For Nb5MoB3C3 (P3m1), the goal is a mean nearest-neighbour distance of 2.2036 Å within 0.0007 Å, and the pressure that gives it is sought through PBE calculations in GPAW. Runs are possible at 0, 2.5, 5 and 7.5 GPa only, so the answer has to be one of these settings.

A first run is made at 7.5 GPa and gives 2.1953 Å. It is known that pressure usually brings the atoms closer together. With the current value too low, this points to 5 GPa, and the result there is 2.1994 Å. The last two runs, joined by a straight line, point to about 2.4 GPa. The run is made at 2.5 GPa, the nearest available setting, with a result of 2.2037 Å. This is within the tolerance, and the search ends after three runs.

Below, the runs are collected in the order in which they were performed.

```
pressure (GPa)  mean nearest-neighbour distance (Å)
7.5                                          2.1953
5                                            2.1994
2.5                                          2.2037
```